At which pressure does the maximum atomic spin moment of VFeNiSi (I-4m2) reach 0.973 μB, within 0.010 μB? Calculations with PBE in VASP answer this. Calculations are available only at the following settings: 0, 4, 8, 12 and 16 GPa.

The first run, at 0 GPa, gives 1.173 μB. Starting at an extreme setting gave a value above the target. The remaining candidates therefore all lie on one side, and 8 GPa is tried next. The result is 1.034 μB.

Drawing a straight line through the last two results puts the target near 11.5 GPa. At the nearest setting, 12 GPa, the result is 0.973 μB. With this value inside the tolerance, no further runs are needed.